Using LAK in VASP, we calculate the density of states near the Fermi level of 12 crystals that contain niobium one at a time until we find one that reaches 0.21 states/eV per atom within 0.03 states/eV per atom. All crystal structures had first been relaxed with LDA, and the calculations were then carried out on those structures.

We already know the mean atomic mass of all the candidates, and it is given in the following table.

| candidate | structure | mean atomic mass (u) |
|---|---|---|
| Ti4NbN5 | R-3m | 35 |
| NbRuO4 | Cmmm | 43 |
| Sr2TiNbO6 | P4/mmm | 41 |
| HfNbCN | R3m | 74 |
| NbCo6Mo | P4/mmm | 68 |
| Lu2ScNb | Pmm2 | 122 |
| Sr2NbPbO6 | P4/mmm | 57 |
| TaNbCo6 | P4/mmm | 78 |
| TaNbRu6 | P4/mmm | 110 |
| Sr2NbSnO6 | P4/mmm | 48 |
| NbNi4Ge3 | Pm | 68 |
| NbO2 | rutile | 42 |

Since earlier results for crystals that contain niobium mostly pair a higher mean atomic mass with a higher density of states near the Fermi level, we can use the mean atomic mass to steer the search among these candidates. The search opens with TaNbRu6, whose calculated density of states near the Fermi level is 1.01 states/eV per atom. As the last result is too high, we pick Sr2TiNbO6, whose mean atomic mass of 41 u is lower, and find 0.19 states/eV per atom. That falls within the tolerance, so the search ends here with this crystal after two runs.